Screening of crystals that contain yttrium for a target volume per atom

To identify a crystal with a volume per atom of 19.777 Å³ (tolerance 0.500 Å³) among 8 crystals that contain yttrium, PET-OMAD-S calculations were run in UPET for one candidate at a time.

The table below lists the mean atomic mass, known in advance for each candidate.

```
candidate             mean atomic mass (u)
Y3GaIn2N6 (P4mm)                     54.18
Y2ScAl2In3N8 (Cmm2)                  45.83
YCo2Si2 (I4/mmm)                     52.59
YScAl2N4 (Pmmm)                      30.48
Y5Si3 (P6_3/mcm)                     66.10
YAl2Ga3N6 (Cm)                       36.34
YAuSn (half-Heusler)                134.86
YSc3Al3N7 (R3m)                      28.77
```

The choice was guided by earlier results for crystals that contain yttrium, in which a higher mean atomic mass mostly went with a larger volume per atom. The initial candidate, YAuSn, gave a volume per atom of 24.369 Å³. The value was above the target. A crystal with a lower mean atomic mass, Y5Si3 at 66.10 u, was calculated next and yielded 23.857 Å³. The result was too high, so a crystal with a lower mean atomic mass was chosen next: YAl2Ga3N6, with a mean atomic mass of 36.34 u. It gave 12.005 Å³. According to a linear estimate, the target corresponded to a mean atomic mass of about 55.86 u. The next candidate was Y3GaIn2N6 (54.18 u), which gave 13.107 Å³. The search ended without a match. From the results obtained and the rule that guided the search, the mean atomic mass of the wanted crystal was expected to lie between 54.18 u and 66.10 u, but none of the untried candidates fell in that range. The closest result was that of Y5Si3, at 23.857 Å³.